We require a crystal, from 15 crystals of three elements, whose elastic constant C12 is 30.3 GPa (tolerance 3.0 GPa). Each candidate is calculated in turn with VASP 6.6.1 at the rVV10 level.

Values of mean nearest-neighbour distance from earlier calculations are available for all candidates and are given here.

```
candidate          mean nearest-neighbour distance (Å)
GaBP2 (P-6m2)                                   2.0994
Al2Cd2Se5 (P-3m1)                               2.5403
MgGa2Se4 (R-3m)                                 2.4649
GeSnO2 (P4/nmm)                                 2.1907
GePbO2 (P4/nmm)                                 2.2420
WMoTe4 (P-6m2)                                  2.7722
B2PN (P-6m2)                                    1.6911
GePbC2 (P-6m2)                                  2.0581
NiH2O2 (P-3m1)                                  1.2009
WMoS4 (P-6m2)                                   2.4396
Pb3I5Br (P3m1)                                  3.2416
MgSnO2 (P4mm)                                   2.0714
FeH2O2 (P-3m1)                                  1.2125
CdSnS2 (P4/mmm)                                 2.8546
GeSnSe2 (P4/mmm)                                2.9758
```

The selection draws on earlier results for crystals of three elements, in which a larger mean nearest-neighbour distance has mostly been accompanied by a lower elastic constant C12. Starting with MgSnO2, the elastic constant C12 comes out at 76.4 GPa. Since the value is too high, the search moves to a larger mean nearest-neighbour distance and takes Al2Cd2Se5 (2.5403 Å), which yields 36.2 GPa. Being too high, this points towards a larger mean nearest-neighbour distance. The candidate WMoTe4, with a mean nearest-neighbour distance of 2.7722 Å, gives 28.6 GPa. That identifies the crystal sought. The search is complete after three runs.